Finding the share of Al replaced by Sb at which AlRu (CsCl type) reaches a target lattice parameter a

The goal is a lattice parameter a of 3.027 Å for AlRu (CsCl type), within 0.003 Å, by adjusting the share of Al replaced by Sb. The runs below were done with optB88-vdW in Quantum ESPRESSO 7.5. The set of settings is fixed at 0, 6.25, 12.5 and 25 %, and runs outside that set are not possible.

At 0 % the result is 3.011 Å.
At an end of the range, the first value was too low. There is nothing further out to try, so the search steps inward to 6.25 %, where the value is 3.025 Å.
That is within tolerance of the target, so the search stops here.